## Search over share of Sn replaced by Hf for a target density of SiGeSn2O8 (I-4)

The density of SiGeSn2O8 (I-4) should reach 7.4 g/cm³ within 0.1 g/cm³. The share of Sn replaced by Hf is varied to find the point. Method: SevenNet-l3i5, program: SevenNet. The choice is limited to 0, 25, 50, 75 and 100 %. Runs at other settings are not possible.

Run 1, at 100 %: 7.9 g/cm³. Run one was at an extreme setting. The value was above the target. Only one direction is left to search. 50 % was tried next. Result: 7.0 g/cm³. A straight line through the last two runs reaches the target at about 72 %. The nearest available setting is 75 %. It gives 7.5 g/cm³. The value is within the tolerance. The target was 7.4 g/cm³. Runs made: three runs.